## Setting the density of Sr2MnS4 (I4/mmm) by means of the biaxial strain in the (001) plane

To find the biaxial strain in the (001) plane that gives Sr2MnS4 (I4/mmm) a density of 3.80 g/cm³ within 0.01 g/cm³, I ran a series of PBEsol calculations with VASP. Only a fixed set of settings could be run, namely 0, +1.2, +2.4 and +3.6 %.

The first run, at 0 %, gave 3.92 g/cm³. It is known that stretching a crystal usually lowers its density. Because the current value was too high, this pointed to +1.2 % as the next setting, and the run there gave 3.86 g/cm³. The last two runs, joined by a straight line, point to about +2.4 %. I therefore calculated at +2.4 % and obtained 3.80 g/cm³. The result meets the target of 3.80 g/cm³ within the tolerance, which ended the search after three runs.